This search goes through 14 crystals that contain platinum until one reaches a density of 14.79 g/cm³ within 0.30 g/cm³. Calculations use PET-OMat-S in UPET 0.3.1, one candidate at a time. The candidates and their known mean atomic masses are listed here.

```
candidate,mean atomic mass (u)
PdPt3 (Pmmm),173
Mg2PtSn (P6_3/mmc),91
ZrPt2SnS8 (C2/m),71
TiAlCoPt (Pmmm),82
Fe5Ni4Pt3 (Pm),92
Ni2PdPt2 (Cm),123
Fe12CoNiPt2 (I4/mmm),74
Fe2Ni2Pd3Pt (Amm2),93
Al4NiPt2Ru (Cmmm),82
Fe3Ni4Pd3Pt2 (P2/m),93
PtGe3Te2SeS (Pm),97
MnFe6CoPt2 (P4mm),84
CoNi9Pt2 (Cmmm),81
Fe2Ni4PdPt (Pmm2),81
```

Earlier results for crystals that contain platinum show that those with a higher mean atomic mass mostly have a higher density. This guides the choice of the next candidate.

The search begins with ZrPt2SnS8, whose density is 5.32 g/cm³. The value falls short. Ni2PdPt2, with a higher mean atomic mass of 123 u, is tried next and gives 14.82 g/cm³. This crystal meets the target of 14.79 g/cm³ within tolerance, so the search stops.